This section identifies which of 11 crystals of space group R3m has a density of 9.10 g/cm³, within 0.20 g/cm³. We calculated candidates one by one with MACE-MPA-0 in MACE 0.3.16.

The known mean atomic mass of every candidate is listed below.

```
candidate	mean atomic mass (u)
Co3NiRu3	77
SiGeSn2	85
In5As2P3	82
CsLiNb2O6	42
Al7GaNi4	41
Si2GeSn2	73
ZnAlPSe	51
K2MoBr3Cl3	58
Bi7Sb	198
HfMoC2	75
Ga2O3	37
```

For crystals of space group R3m, earlier results show that the density is mostly higher where the mean atomic mass is higher. The search made use of this.

1. The first calculation, for K2MoBr3Cl3, gives 3.02 g/cm³.
2. The result falls short of the target. SiGeSn2, with its higher mean atomic mass of 85 u, gives 4.97 g/cm³.
3. To raise the result, we chose Bi7Sb, whose mean atomic mass is higher (198 u). This gives 9.01 g/cm³.

Its value matches 9.10 g/cm³ within the tolerance, so this crystal is the one we looked for.